Finding a crystal of chosen band gap among crystals of space group Cm that contain nitrogen

One candidate at a time, the band gap of 11 crystals of space group Cm that contain nitrogen is calculated with rev-vdW-DF2 in Quantum ESPRESSO until one comes to 2.8 eV within 0.1 eV.

The formation energy of each candidate, from earlier calculations, is listed below.

```
candidate  formation energy (eV/atom)
ScBN2                          −1.238
Al2B3PN4                       −0.785
AlBPN                          −0.434
Al3GaB2N6                      −0.893
InBN2                          −0.128
GaB2PN2                        −0.384
InB5P2N4                       −0.214
Al3InB2N6                      −0.771
B6PN5                          −0.895
B5SbN6                         −0.941
B3PN2                          −0.690
```

For crystals of space group Cm that contain nitrogen, earlier data link a higher formation energy to a smaller band gap in most cases, and this steers the selection. The first candidate is GaB2PN2, with a band gap of 1.0 eV. As the value is below the target, B5SbN6 is chosen next for its lower formation energy of −0.941 eV/atom. It yields 2.8 eV. This crystal is the one sought, and the search ends.